## Selecting from crystals that contain titanium by target mean nearest-neighbour distance

Target: a mean nearest-neighbour distance of 2.003 Å, within 0.030 Å, among 13 crystals that contain titanium. Each candidate is calculated in turn using LDA in GPAW 26.7.0. Listed below is the mean atomic mass of each candidate, known beforehand.

```
candidate    structure  mean atomic mass (u)
Ti2AlMo        Heusler                  54.7
TiTaW2Si4         Pmm2                  88.6
TiTaCN          P4/mmm                  63.7
TiTaRe2           Pmmm                 150.3
TiPt         CsCl type                 121.5
Ti2FeRe         P4/mmm                  84.4
YTi2Ga4         I4/mmm                  66.2
TiVCN           P4/mmm                  31.2
TiTaN2          P4/mmm                  64.2
Hf2TiC3          P-3m1                  73.5
TiO2          P4_2/nmc                  26.6
TiC        zinc blende                  29.9
Sr2TiSnO6         Pmm2                  43.8
```

In crystals that contain titanium, as earlier results show, a larger mean nearest-neighbour distance mostly accompanies a higher mean atomic mass. The search uses this as a guide. The first candidate is TiVCN, with a mean nearest-neighbour distance of 2.054 Å. Above target. Next is TiO2, whose mean atomic mass is lower, at 26.6 u. It returns 1.882 Å. Too low, so the search moves to a higher mean atomic mass and takes TiC, with 29.9 u. The result is 2.012 Å. This crystal is the one sought, and the search ends.